PBE calculations in VASP, one candidate at a time, seek a density of 8.71 g/cm³ (within 0.10 g/cm³) among 11 crystals that contain zirconium. The candidates, with their known mean atomic mass:

| candidate | mean atomic mass (u) |
|---|---|
| Zr2H3 (P1) | 37.09 |
| ZrInS3 (P4mm) | 60.44 |
| ZrNb2N4 (Pm) | 47.58 |
| Zr4Ag (P6/mmm) | 94.55 |
| Zr4Al (Pm-3m) | 78.38 |
| MgZr2H6 (P-3m1) | 23.64 |
| Zr4W (Pm-3m) | 109.75 |
| ZrAg2N2 (P-3m1) | 67.00 |
| Zr3PdSe4 (R-3m) | 87.00 |
| Li2Zr2O3 (I4/mmm) | 34.90 |
| Zr3W (Cmmm) | 114.38 |

Among crystals that contain zirconium, those with a higher mean atomic mass have mostly had a higher density in earlier results, and the choice of candidates follows this. The first candidate is Zr4Ag, with a density of 5.08 g/cm³. Too low, hence a higher mean atomic mass. Zr3W, at 114.38 u, gives 8.70 g/cm³. This crystal meets the target 8.71 g/cm³ within the tolerance and ends the search after two runs.